Matching a required elastic constant C33 within a set of crystals of three elements

Candidates: 10 crystals of three elements. Wanted: an elastic constant C33 of 61.30 GPa, allowing 4.00 GPa. Each is calculated in turn with PET-MAD-S 1.6+D3(BJ) in UPET 0.3.1. From previous calculations, the volume per atom of each candidate is as follows.

\begin{tabular}{lrr}
\hline
candidate & structure & volume per atom (Å³) \\
\hline
AlGa2P3 & I-4m2 & 20.037 \\
ZnHgS2 & P3m1 & 22.272 \\
AlGa4As5 & R3m & 22.470 \\
AgHF2 & R-3m & 13.608 \\
ZnPbSe2 & R3m & 28.803 \\
AlIn6As7 & R3m & 27.166 \\
Hg2SeS & P-4m2 & 27.451 \\
Rb5PF2 & P4/mmm & 33.963 \\
TiSnS4 & I-4 & 25.655 \\
K5LiS3 & P-62m & 30.350 \\
\hline
\end{tabular}

In earlier results for crystals of three elements, a lower elastic constant C33 was mostly found together with a larger volume per atom. This steers the choice. The first crystal calculated is ZnPbSe2, giving 24.12 GPa. Since the last result is too low, tried AlGa4As5 (a smaller volume per atom, 22.470 Å³) and got 138.07 GPa. From a linear estimate the target should lie at a volume per atom of about 26.737 Å³. The nearest candidate still untried is AlIn6As7, at 27.166 Å³, which gives 111.07 GPa. Since the last result is too high, tried Hg2SeS (a larger volume per atom, 27.451 Å³) and got 59.90 GPa. This crystal meets the target of 61.30 GPa. Search ended after four runs.